The question is which of 11 films with (11-20) faces has an ionisation energy of 5.14 eV to within 0.06 eV. The ionisation energy is obtained candidate by candidate from PBE+D3 calculations in GPAW. Before these calculations, the structures were relaxed with PBE, which is not the method used for the values themselves.

We begin from the band gaps obtained in earlier calculations, shown for each candidate in the table that follows.

| candidate | crystal structure | film | band gap (eV) |
|---|---|---|---|
| AlH3(11-20) | R-3c | 11.2 Å | 1.730 |
| Ga2PN(11-20) | – | 8 Å, N at the surface | 0.842 |
| AlB3N4(11-20) | P3m1 | 6.8 Å | 2.250 |
| GaInAsP(11-20) | P3m1 | 8.3 Å | 1.387 |
| Mg2AsI(11-20) | R3m | 8.9 Å | 1.323 |
| AlGaSbP(11-20) | R3m | 8.3 Å | 0.961 |
| AlGaSbAs(11-20) | P3m1 | 6.3 Å | 0.596 |
| Al2SbAs(11-20) | R3m | 8.5 Å | 0.959 |
| Sr2IBrCl2(11-20) | R3m | 4.8 Å | 4.091 |
| MgZnSe2(11-20) | P3m1 | 8.3 Å | 2.358 |
| Hg2PBr(11-20) | R3m | 8.7 Å | 1.320 |

Since earlier results for films with (11-20) faces show that a larger band gap mostly comes with a higher ionisation energy, we choose the next candidate with this in mind.

1. For the first candidate, AlB3N4(11-20), the calculation gives 5.36 eV.
2. The result is too high, so we pick AlH3(11-20), which has a smaller band gap of 1.730 eV. Its calculation gives 6.59 eV.
3. Contrary to the rule of thumb, AlH3(11-20) takes us further from the target. The band gap evidently does not decide everything, and we go on from here. Since the result is above the target, we turn to a crystal with a smaller band gap, namely AlGaSbAs(11-20) (0.596 eV). It gives 4.92 eV.
4. On a straight line through the last two points, the target corresponds to a band gap of about 0.745 eV. We therefore take Ga2PN(11-20), whose band gap of 0.842 eV is the closest left, and obtain 5.15 eV.

This is the crystal we were looking for, so the search ends here after four runs.